Goal: an ionisation energy of 6.235 eV for Zr2Hf2Se3S5 (single layer), within 0.020 eV, set by biaxial strain in its plane. All runs are PBE calculations in GPAW 26.7.0. Permitted settings for the runs are -1.5, 0, +1.5 and +3 %. Intermediate values are not available.

At 0 %, the result is 5.992 eV. The value is below target. To find the direction, the next run is at +1.5 %: 6.115 eV. A linear estimate from the last two runs puts the target at about +3.0 %. The run at +3 %, the closest setting, gives 6.223 eV. The result lies within the tolerance, and no further runs are needed.

For reference, the runs described above are tabulated below in chronological order.

| strain (%) | ionisation energy (eV) |
|---|---|
| 0 | 5.992 |
| 1.5 | 6.115 |
| 3 | 6.223 |